For ZrTi3Si4 (Pm), the biaxial strain in the (100) plane required for a mean nearest-neighbour distance of 2.519 Å within 0.002 Å is located by successive PET-OMAD-S runs in UPET 0.3.1. Calculations are available only at the following settings: 0, +1, +2 and +3 %.

At 0 %, the initial calculation yields 2.495 Å.

The result so far is too low. Given that stretching a crystal usually moves its atoms apart, +1 % is chosen next and yields 2.507 Å.

A straight line through the last two runs reaches the target at about +2.0 %. The nearest available setting, +2 %, gives 2.519 Å.

With this result inside the tolerance, the search concludes after three runs.

The runs, in chronological order, are summarized in the following table.

```
strain (%)  mean nearest-neighbour distance (Å)
0                                         2.495
1                                         2.507
2                                         2.519
```